Elastic constant C44 among crystals of space group P3m1 that contain palladium

This section looks for an elastic constant C44 of 71 GPa, to within 2 GPa, among 12 crystals of space group P3m1 that contain palladium. The elastic constant C44 of each candidate is computed separately with MACE-MPA-0 in MACE. The following table gives each candidate with its mean nearest-neighbour distance, taken from earlier calculations.

| candidate | mean nearest-neighbour distance (Å) |
|---|---|
| InCuAgPd3 | 2.709 |
| CoNiPdSi6 | 2.334 |
| CoPdPt | 2.625 |
| CoCuPd | 2.563 |
| Co3Cu2Pd | 2.518 |
| InAuPdSn | 2.783 |
| AuPd2SnSb | 2.730 |
| CoNiPd | 2.513 |
| PdPtBiSb | 2.784 |
| Ag5Pd4Sn3 | 2.802 |
| NiPdGe | 2.428 |
| Co11Pd3 | 2.474 |

Earlier results for crystals of space group P3m1 that contain palladium show that those with a larger mean nearest-neighbour distance mostly have a lower elastic constant C44. This trend guides the choice of candidates. A first calculation for InAuPdSn gives 31 GPa. Below the target, the search moves to a smaller mean nearest-neighbour distance and takes CoCuPd (2.563 Å). This gives 58 GPa. Joining the last two results by a straight line gives about 2.457 Å as the mean nearest-neighbour distance for the target. Co11Pd3, with 2.474 Å, is nearest among those left and gives 72 GPa. With a result inside the tolerance, this is the crystal sought, found after three runs.